## RuWO4 (Cmmm): reaching a target density by varying the biaxial strain in the (001) plane

The aim is a density of 8.62 g/cm³ for RuWO4 (Cmmm), within 0.02 g/cm³, by changing the biaxial strain in the (001) plane. Each setting was calculated with PBE, using GPAW. One thing to be aware of is that the setting cannot be varied freely. Runs are possible at -2.4, -1.2, 0, +1.2 and +2.4 % and at no other values.

Starting at 0 %, the value is 8.74 g/cm³.

The current result is too high, and stretching a crystal usually lowers its density. Putting those two together, the next setting to try was +1.2 %. It gave 8.63 g/cm³. That is within the tolerance, so the search stops here.